Choice of the pressure for a given elastic constant C11 of K (bcc)

We search for the pressure that brings the elastic constant C11 of K (bcc) to 12.01 GPa ± 0.90 GPa. All runs use PBE in Quantum ESPRESSO 7.5. Runs are possible only at 0, 2, 4 and 6 GPa.

The search begins at 0 GPa, which gives 4.56 GPa.

The first run used a setting at one end of the range. Its result was too low. Only settings on one side remain, so the next run uses 4 GPa. It gives 17.74 GPa.

A linear estimate from the last two runs puts the target near 2.3 GPa. We run at 2 GPa, the closest setting, and get 11.64 GPa.

The target is met within the tolerance, and the search is complete.

All runs described above are listed here in order.

| pressure (GPa) | C11 (GPa) |
|---|---|
| 0 | 4.56 |
| 4 | 17.74 |
| 2 | 11.64 |